The question addressed here is at which biaxial strain in the (0001) plane the minimum direct gap of Al2GaInSb4 (P3m1) reaches 0.62 eV, within 0.01 eV. It is answered by HSE06 calculations in PySCF. The crystal structures used here had previously been relaxed with PBEsol. Runs can be performed at -3, -2, -1 and 0 % and at no other settings.

The initial run is made at 0 % and yields 0.51 eV.

The search began at an extreme of the available settings. The value obtained there was too low, which leaves only settings on one side. Of these, -2 % is taken next and gives 0.70 eV.

A linear estimate from the last two runs gives about -1.2 %. Since -1 % is the nearest available setting, it is used next, yielding 0.62 eV.

The target, 0.62 eV, is thus reached within the tolerance after three runs.

The runs described above are listed below in the order in which they were performed.

```
strain (%)  minimum direct gap (eV)
0                              0.51
-2                             0.70
-1                             0.62
```